We want to find the pressure at which TaB2 (P6/mmm) has a mean nearest-neighbour distance of 2.001 Å, to within 0.001 Å. The calculations are done with PBE in GPAW. Each run must use one of the settings 0, 3, 6 and 9 GPa. Other settings are not available.

We start at 0 GPa and obtain 2.008 Å.

Known from physics: pressure usually brings the atoms closer together. With the current value too high, the search moves to 3 GPa and obtains 2.001 Å.

This lies within the tolerance around the target of 2.001 Å, so the search ends after two runs.